Our aim is a density of 5.335 g/cm³ for AlCuO2 (R-3m), within 0.010 g/cm³, by choosing the pressure. We find the right setting through LDA calculations done with Quantum ESPRESSO 7.5. Calculations can be run only at the settings 0, 2, 4, 6 and 8 GPa.

The first run, at 0 GPa, gives 5.279 g/cm³. We know that pressure raises the density. With the current value too low, this points to 4 GPa as the next setting, and the run there gives 5.388 g/cm³. By a linear estimate through the last two runs, the target lies near 2.1 GPa. The run at 2 GPa, the nearest available setting, gives 5.334 g/cm³. This is within the tolerance, so the search ends here.